To determine at which share of C replaced by N the lattice parameter a of HfSi7C8 (Pm) comes to 5.454 Å (within 0.002 Å), we performed a series of MACE-MPA-0 calculations with MACE 0.3.16. Runs can be carried out only at 0, 3.12, 6.25 and 12.5 %, with no intermediate settings.

A first calculation at 0 % gives a value of 5.485 Å. With the first run placed at one end of the range of settings and its result too high, all remaining candidates lie on a single side. Among them, 3.12 % comes next, and it gives 5.474 Å. The linear estimate based on the last two runs is about 8.8 %, and the closest setting that can be used, 6.25 %, gives 5.463 Å. The last step went in the right direction but not far enough, so we continued further to 12.5 %, which gives 5.454 Å. The result lies close enough to 5.454 Å to fall within the tolerance, and no further runs are needed.

The following table gathers the complete set of runs from the preceding discussion, ordered as they were made.

| share replaced (%) | a (Å) |
|---|---|
| 0 | 5.485 |
| 3.12 | 5.474 |
| 6.25 | 5.463 |
| 12.5 | 5.454 |